### Finding the biaxial strain in the (100) plane that gives Ta2WMoSi8 (Cmm2) a target mean nearest-neighbour distance

Calculations with MACE-MPA-0 in MACE 0.3.16 are used to find the biaxial strain in the (100) plane at which Ta2WMoSi8 (Cmm2) has a mean nearest-neighbour distance of 2.5545 Å, within 0.0060 Å. The workflow accepts -3, -2, -1 and 0 % as settings and no others.

The initial run is made at -1 % and gives 2.6002 Å.

-3 % is chosen next because the value is too high and stretching a crystal usually moves its atoms apart. The calculation returns 2.5438 Å.

Between -3 % and -1 % the result crosses the target, so -2 % is tried next and gives 2.5721 Å.

Between -3 % and -2 % the result passes the target of 2.5545 Å, but both values stay outside the tolerance and no further setting is available. The best result is 2.5438 Å, at -3 %. A straight line through the two results reaches the target at about -2.6 %.